### Which of the crystals that contain titanium has the wanted Young's modulus

Here we search 10 crystals that contain titanium for a Young's modulus of 363.09 GPa, allowing 9.00 GPa. The calculations use PET-OMat-S in UPET and treat one candidate at a time. For reference, we list the formation energy of each candidate. These values come from earlier calculations.

| candidate | formation energy (eV/atom) |
|---|---|
| Ti2CoCu (P4mm) | −0.156 |
| Ti2CoCu (P4/nmm) | −0.162 |
| TiMoSi2 (Pmn2_1) | −0.529 |
| Ti3CrC2 (P6_3/mmc) | −0.500 |
| HfTiSi4 (P2/c) | −0.496 |
| TiAgGe (P-62m) | −0.206 |
| Ti2MoCN2 (I4mm) | −1.019 |
| HfTiSi3Ge (Cm) | −0.505 |
| Ti2Fe4SnC (R-3m) | 0.151 |
| TiVN2 (P-3m1) | −1.403 |

The choice is guided by what earlier results show for crystals that contain titanium. Within this group, a higher formation energy mostly comes with a lower Young's modulus.

Our starting candidate is TiMoSi2. Its Young's modulus turns out to be 235.63 GPa. We are below the target, and a crystal with a lower formation energy comes next: Ti2MoCN2, at −1.019 eV/atom. Its result is 367.89 GPa. Since this falls within the tolerance, this crystal is the answer, found after two runs.